## Strain along [001] under uniaxial stress required for a target density in ZrTi3N4 (Pm-3m)

To find at which strain along [001] under uniaxial stress the density of ZrTi3N4 (Pm-3m) comes to 5.756 g/cm³, within 0.007 g/cm³, we ran calculations with RPBE in SIESTA. Only the settings -2, -1, 0, +1 and +2 % can be used for the calculations.

A first run at 0 % gives 5.724 g/cm³. So far the result is too low. It is known that stretching a crystal usually lowers its density, and this points to -2 % as the next setting. That run gives 5.791 g/cm³. From the last two runs, a linear estimate places the target near -1.0 %. The run at -1 %, the nearest available setting, gives 5.756 g/cm³. This meets the tolerance, and no further runs are needed.